At which pressure does the volume per atom of MgTe (P6_3mc) come to 30.955 Å³? The tolerance is 0.200 Å³. Runs are done with PBE in VASP. The available settings are 0, 1.5, 3 and 4.5 GPa. No others can be run.

At 3 GPa, the first calculation gives 31.964 Å³.

The result is too high. From physics, pressure lowers the volume per atom. That points to 4.5 GPa as the next setting. 4.5 GPa gives 31.001 Å³. The value is within the tolerance. The target was 30.955 Å³. Runs made: two runs.